Finding the biaxial strain in the (001) plane for a target density in SrCaTi2O6 (P4mm)

This search concerns SrCaTi2O6 (P4mm) and its density. The target is 4.282 g/cm³, with a tolerance of 0.007 g/cm³. The setting to vary is the biaxial strain in the (001) plane, and the runs use MACE-MPA-0 in MACE 0.3.16. Runs can be carried out at 0, +1.2, +2.4 and +3.6 % and at no other settings.

A first calculation at 0 % yields 4.357 g/cm³. The last value was too high. It is known that stretching a crystal usually lowers its density. We therefore try +2.4 %. With this setting the result is 4.280 g/cm³.

That meets the target of 4.282 g/cm³. No further runs are needed. By interpolation, the setting for exactly 4.282 g/cm³ is about +2.34 %.